The biaxial strain in the (001) plane at which Al2CoAg (P4/mmm) reaches the wanted density

The question was which biaxial strain in the (001) plane brings the density of Al2CoAg (P4/mmm) to 6.713 g/cm³, give or take 0.005 g/cm³. I answered it with PBEsol runs in SIESTA 5.4.2. We can only run it at -3, -2, -1 and 0 %.

I began with a run at 0 %. It came out at 6.687 g/cm³.

The value so far is too low. We know that stretching a crystal usually lowers its density. So I tried -2 % next. It gives 6.754 g/cm³.

A straight line through the last two runs reaches the target at about -0.8 %. The nearest available setting is -1 %. It gave 6.716 g/cm³.

This lies within the tolerance of the target. The search took three runs.